Search for the biaxial strain in the (110) plane that gives InSb (zinc blende) a target in-plane stress

The question is at which biaxial strain in the (110) plane the in-plane stress of InSb (zinc blende) reaches 0.62 GPa, within 0.10 GPa. Calculations with r2SCAN in GPAW answer it. Only the settings -1.6, -0.8, +0.8 and +1.6 % are available for runs.

A first run at -1.6 % gives -1.46 GPa. The last result was too low. It follows from physics that more stretching needs more tensile stress. The search accordingly proceeds to -0.8 %. The run gives -0.72 GPa. The last two results define a straight line. It meets the target near +0.65 %. The next run is at +0.8 %, the nearest available setting, and gives 0.65 GPa. The condition is fulfilled. No further runs are needed.